### Using the pressure to reach a target density for CF4 (C2/c)

In this example, the question is at which pressure the density of CF4 (C2/c) reaches 2.920 g/cm³, within 0.040 g/cm³. To answer it, we run calculations with r2SCAN+D3(BJ) in the unnamed plane-wave code. For this question, the allowed settings are 0, 2, 4 and 8 GPa. A run at any other setting is not possible.

The first calculation, at 0 GPa, gives 2.307 g/cm³. So far the value is too low. Since pressure raises the density, the next setting should lie on the side this points to, so we try 4 GPa. It gives 2.899 g/cm³. We are now within the tolerance, which ends the search after two runs.